## Biaxial strain in the (001) plane as a control parameter for the minimum direct gap of GaAlP2 (Pmn2_1)

This section determines which biaxial strain in the (001) plane brings the minimum direct gap of GaAlP2 (Pmn2_1) to 1.12 eV within 0.02 eV, using PBEsol in ABINIT. Calculations are available only at -3, -1.5, 0, +1.5 and +3 %.

The first run, at 0 %, gives 1.46 eV. Since the result is too high and its dependence on the setting is not yet known, a second run follows at -3 %. It yields 1.53 eV.

This moved away from the target. The search therefore turns to the other side, at +1.5 %, which gives 1.29 eV. A straight line through the last two runs reaches the target at about +4.7 %. The nearest available setting is +3 %, which gives 1.13 eV. The result is close enough to 1.12 eV to lie within the tolerance, so the search stops here.